The search covers 14 crystals that contain molybdenum. The goal is a density of 6.17 g/cm³, within 0.20 g/cm³. Each candidate is calculated in turn with optB88-vdW in CP2K 2026.2.

The candidates and their known mean atomic mass are as follows:

```
candidate          mean atomic mass (u)
Ti3Mo2 (R-3m)                     67.10
WMo3Te7Se (Pm)                   120.32
ZrTiMo2Si4 (Pmm2)                 55.42
W3MoSe2S6 (P3m1)                  83.15
TiTaMo (P3m1)                    108.26
Mo2SeS3 (P-6m2)                   61.18
NbWMo6 (Pmmm)                    106.56
ZrHfMo2Si4 (Pmm2)                 71.74
WMoO6 (P4/mmm)                    46.97
WMoC2 (R-3m)                      75.95
Mo2Te3S (Imm2)                   101.13
MoS2 (R3m)                        53.36
MoPb2O5 (C2/m)                    73.79
ReMoS4 (C2/m)                     68.40
```

In crystals that contain molybdenum, mean atomic mass and density mostly rise together, according to earlier results. So a higher mean atomic mass points to a higher density. This guides the choice.

1. The first candidate is WMo3Te7Se. Its density comes out at 7.45 g/cm³.
2. The result is above the target, so a crystal with a lower mean atomic mass comes next. This is NbWMo6, with 106.56 u. Its result is 10.91 g/cm³.
3. The rule of thumb fails for NbWMo6, since the result moved away from the target. More than the mean atomic mass plays a role. The search goes on. To bring the value down, ZrTiMo2Si4 is calculated (mean atomic mass 55.42 u, lower): 5.70 g/cm³.
4. The linear estimate from the last two results is a mean atomic mass of about 60.03 u. Among the remaining candidates, Mo2SeS3 is nearest, with 61.18 u. The result is 5.35 g/cm³.
5. This is a step away from the target, contrary to the rule of thumb. The mean atomic mass of Mo2SeS3 did not predict it well. The search continues. We are too low, which points to a crystal with a higher mean atomic mass. With 68.40 u, ReMoS4 fits, and it gives 6.22 g/cm³.

Its value meets the target of 6.17 g/cm³. This is the crystal that was looked for.